Among 12 crystals of space group Cm that contain nitrogen, the search looks for one with a shear modulus of 53.77 GPa (within 6.00 GPa). Each candidate is calculated separately with PET-MAD-S 1.6 in UPET.

The table below lists the formation energy of each candidate, taken from earlier calculations.

| candidate | formation energy (eV/atom) |
|---|---|
| WMoP3N | −0.28 |
| Y3Al2InN6 | −1.34 |
| AlInSbN | −0.26 |
| In6Sb2As2PN | −0.16 |
| HfNb2MoN4 | −1.23 |
| Al2In4As3N3 | −0.38 |
| VW2CN2 | −0.62 |
| TaW3C2N2 | −0.49 |
| Zr4HfNbN6 | −1.83 |
| Ga2BiN3 | 0.01 |
| W2MoN3 | −0.28 |
| Zr3Hf2TiN6 | −1.94 |

Within crystals of space group Cm that contain nitrogen, previous results show an opposite trend between the two properties: as the formation energy increases, the shear modulus mostly decreases. The next candidate is chosen with this in mind.

For the first candidate, VW2CN2, the calculation gives 189.47 GPa.

To bring the result down, the search picks a crystal with a higher formation energy: Ga2BiN3 (0.01 eV/atom). It gives 57.17 GPa.

This crystal fits the search, and no further candidates are needed.